We look for the strain along [001] under uniaxial stress that brings the volume per atom of TiCr2S4 (C2/m) to 15.822 Å³ (tolerance 0.020 Å³), calculating with PBEsol in the unnamed code. The calculations can be run at -2, -1, 0, +1 and +2 % and at no other settings.

Starting at 0 %, the result is 15.969 Å³.

Stretching a crystal usually gives it more volume. With the value so far too high, the search continues at -2 %, which yields 15.816 Å³.

This matches the target of 15.822 Å³ within tolerance. The search stops after two runs.